**The ionisation energy of films with (010) faces: a search for a given value**

Among 11 films with (010) faces, a crystal with an ionisation energy of 7.74 eV, within 0.10 eV, was sought. Candidates were calculated one after another with PBEsol in GPAW.

Earlier calculations had provided the mean nearest-neighbour distance for every candidate. These values are given in the following table.

| candidate | crystal structure | film | mean nearest-neighbour distance (Å) |
|---|---|---|---|
| Ge4SnTe3Se2(010) | Cm | 6.2 Å | 2.6183 |
| In2IBr(010) | Amm2 | 9.3 Å | 3.0293 |
| In3SbAsP(010) | Imm2 | 6.5 Å | 2.6222 |
| Al4As3P(010) | Cm | 9.9 Å | 2.3973 |
| MgZn3O4(010) | Amm2 | 11.7 Å | 1.9059 |
| Si2GeC(010) | Cm | 3.5 Å | 1.9381 |
| CdAs(010) | Pbca | 11.7 Å | 2.5473 |
| SiGeO4(010) | Cmmm | 15.3 Å | 1.8092 |
| Cd5Te4Se(010) | R3m | 9.1 Å | 2.7088 |
| HfTiS4(010) | Cmmm | 8.4 Å | 2.3500 |
| TiSiO4(010) | Cmmm | 6.3 Å | 1.7906 |

For films with (010) faces, a larger mean nearest-neighbour distance had mostly coincided with a lower ionisation energy in earlier results, so candidates were selected with this in mind. First, In3SbAsP(010) was calculated, with a result of 4.71 eV. Since the result was too low, the next candidate was chosen with a smaller mean nearest-neighbour distance. This was TiSiO4(010) (1.7906 Å), which gave 7.79 eV. The search therefore ended with this crystal, which came within the tolerance of the target.